# The volume per atom at which Al (bcc) attains a specified pressure

This brief records a search for the volume per atom that brings the pressure of Al (bcc) to 6.3 GPa, to within 0.4 GPa, using HSE06 as implemented in the unnamed code. The admissible settings are limited to 15.471, 16.116, 16.76, 16.833 and 17.083 Å³.

The first run, at 16.76 Å³, gives 0.3 GPa. At this stage the result is too low. It is known that a smaller volume means a higher pressure. The search therefore moves to 16.116 Å³, where the value is 3.5 GPa. On a linear estimate from the last two runs, about 15.552 Å³ is required. The run at 15.471 Å³, closest to this, gives 6.3 GPa. The value is sufficiently close to the target of 6.3 GPa, and the search is complete after three runs.